The goal here is to find the strain along [11-20] under uniaxial stress at which AlN (wurtzite) has an isotopically pure lattice thermal conductivity at 300 K of 283 W/(m K), within 2 W/(m K). We answer this with PBEsol, using VASP 6.6.1. Calculations are available at 0, +1, +2 and +3 % and at no other settings.

At 0 %, the first run gives a value of 308 W/(m K). The first run used a setting at one end of the range, and its value came out too high. Only settings on one side remain, so the next run uses +1 %. It gives 297 W/(m K).

From the last two runs, a linear estimate gives about +2.3 %. The run at +2 %, the nearest setting available, yields 284 W/(m K). This meets the tolerance, and the search finishes.

All runs described so far are summarised below, in the order in which they were performed.

| strain (%) | lattice thermal conductivity at 300 K, single isotopes (W/(m K)) |
|---|---|
| 0 | 308 |
| 1 | 297 |
| 2 | 284 |